Selecting among films that contain selenium by electron affinity

The aim is to identify one of 11 films that contain selenium with an electron affinity of 4.038 eV, accurate to 0.040 eV, and HSEsol calculations in VASP 6.6.1 are carried out candidate by candidate. Before these calculations, all structures were relaxed using PBEsol.

As a starting point, the band gap of every candidate is available from earlier calculations, and these values are given in the following table.

```
candidate	crystal structure	film	band gap (eV)
Ge2SeS(010)	Cm	9.6 Å	0.9
Pb3SeS2(010)	Immm	12.0 Å	1.5
Bi2SeO2(100)	I4/mmm	7.7 Å	2.1
InCuSe2(110)	I-42d	4.1 Å	2.1
Sb2TeSeS(010)	P2_1/m	4.1 Å	2.3
CsKSe(110)	half-Heusler	14.2 Å	2.4
SnPbSeS(11-20)	R3m	6.3 Å	0.6
Al6SeC3S2(10-10)	P31m	10.4 Å	2.3
Pb4TeSe3(100)	C2/m	21.4 Å	0.9
Ge3TeSeS(010)	Cm	7.9 Å	1.2
ScTlSe2(11-20)	R-3m	7.8 Å	1.8
```

Earlier results for films that contain selenium show that those with a larger band gap mostly have a smaller electron affinity, and this trend guided the choice of candidates.

The first candidate is Bi2SeO2(100), whose electron affinity comes out as 3.320 eV.

Since the target is undershot, the next candidate is Pb3SeS2(010), whose band gap is smaller at 1.5 eV, and it returns 3.295 eV.

With Pb3SeS2(010) the search moves away from the target, which indicates that the band gap alone does not decide the outcome. Because the last value is too low, Pb4TeSe3(100) is chosen next for its smaller band gap of 0.9 eV, yielding 4.486 eV.

Joining the last two results by a straight line suggests a band gap near 1.1 eV. The nearest remaining candidate is Ge3TeSeS(010), with 1.2 eV, for which the result is 4.031 eV.

The crystal thus satisfies the requirement, and the search concluded after four runs.